**SiGeSn2 (P-4m2): finding the pressure that gives the wanted change in volume per atom**

For SiGeSn2 (P-4m2), which pressure gives a change in volume per atom of -2.6 %? A result within 0.3 % counts. We find out with PBE+D3 in VASP. Keep the available settings in mind. They are 1.5, 3, 4.5 and 6 GPa, and nothing in between.

We start at 3 GPa. The result is -5.1 %. Too low. We do not yet know which way the setting should move. A second run at 4.5 GPa gives -7.1 %.

A straight line through the last two points meets the target at roughly 1.1 GPa. So we try 1.5 GPa next. The result is -2.6 %. The search ends here, after three runs, since this result meets the target within the tolerance.